The question is which of 8 crystals of space group Fm-3m that contain nitrogen has a formation energy of −0.9905 eV/atom, within 0.0300 eV/atom. The formation energy is calculated for one candidate at a time with PET-OMAD-S in UPET.

Values of volume per atom, known for each candidate from previous calculations, are summarised in the following table.

| candidate | volume per atom (Å³) |
|---|---|
| Zr8C7N | 12.6 |
| ZrHf6InN8 | 11.6 |
| La6AlInN2 | 26.2 |
| Sc6In2CN | 17.7 |
| Sr6BiAsN2 | 26.6 |
| Sr6BiPN2 | 26.3 |
| Zr8CN7 | 11.9 |
| Sr6BiSbN2 | 27.3 |

The candidates were chosen with the help of a trend seen in earlier results for crystals of space group Fm-3m that contain nitrogen: where the volume per atom is larger, the formation energy is mostly higher as well. For La6AlInN2, the first candidate, a formation energy of −0.8072 eV/atom is calculated. The result is above the target. Sc6In2CN, whose volume per atom is smaller (17.7 Å³), is calculated next, and −1.0036 eV/atom is obtained. The search is complete at this point. The crystal sought is this one, found after two runs.